At which biaxial strain in the (0001) plane does the strain normal to the plane of HgCdSe2 (P3m1) reach 0.979 %, within 0.100 %? This is answered here by calculations with PBEsol in SIESTA 5.4.2. For reference, the available settings are -1, -0.5, +0.5 and +1 %, and no others.

We begin at −0.5 %, which gives 0.487 %.
So far the result is too low, and a crystal that is stretched in a plane usually gets thinner across it. The search therefore continues with −1 %, and the value becomes 0.984 %.
The result meets the target within the tolerance, which ends the search after two runs.